Adjusting the biaxial strain in the (111) plane to reach a required volume per atom of BaSrRu2O6 (Fm-3m)

The aim is to find the biaxial strain in the (111) plane that brings the volume per atom of BaSrRu2O6 (Fm-3m) to 12.93 Å³, with a tolerance of 0.01 Å³. Runs were done with SevenNet-0 in SevenNet. The available settings are limited to -1.5, -1, -0.5 and 0 %.

At 0 %, a value of 13.04 Å³ is obtained.

The value so far is too high. Since stretching a crystal usually gives it more volume, the next run uses -0.5 %, which gives 12.97 Å³.

From a straight line through the two most recent results, the target should be met near -0.79 %. The run was made at -1 %, the nearest possible setting, giving 12.90 Å³.

Between the adjacent settings -1 % and -0.5 %, the result passes through the target of 12.93 Å³, but both values miss it by more than the tolerance. The best available setting is therefore -1 %, with 12.90 Å³. A linear estimate puts the crossing at about -0.79 %.